Here 12 crystals of four elements are screened for a bulk modulus of 73.7 GPa, with a tolerance of 5.0 GPa, by calculating one candidate after the other with PET-OMat-S+D3(BJ) in UPET.

From earlier calculations, the mean nearest-neighbour distance of each candidate is already known:

```
candidate   structure  mean nearest-neighbour distance (Å)
Y2Sc3AlN6          C2                                2.180
YTaBr2Cl6          P1                                2.420
Al2InAsP2       I-4m2                                2.417
PtSnSe2S2        C2/m                                2.486
YScB2S6           R-3                                1.979
W4TeSe6S           Cm                                2.519
AlB2AsP2         Imm2                                2.067
Sc4CdAs4S         R3m                                2.571
Ga2CdPbAs4      I-42m                                2.533
InAgHg2Te4      I-42m                                2.790
YScIn2N4         Pmm2                                2.302
Bi3SbTe5Se         Pm                                3.012
```

Earlier results for crystals of four elements show that those with a larger mean nearest-neighbour distance mostly have a lower bulk modulus, which helps guide the choice of the next candidate.

Starting with YScIn2N4, the calculation gives 170.3 GPa. Being too high, this calls for a candidate with a mean nearest-neighbour distance that is larger. InAgHg2Te4, at 2.790 Å, gives 41.1 GPa. From a straight line through the last two points, the target should lie at a mean nearest-neighbour distance of around 2.667 Å. Sc4CdAs4S, at 2.571 Å, is the closest of those left and gives 58.7 GPa. Following a linear estimate based on the last two results, a mean nearest-neighbour distance near 2.384 Å should hit the target. Among the candidates left, Al2InAsP2 (2.417 Å) is nearest and gives 75.5 GPa. This is the one we were after, which ends the search after four runs.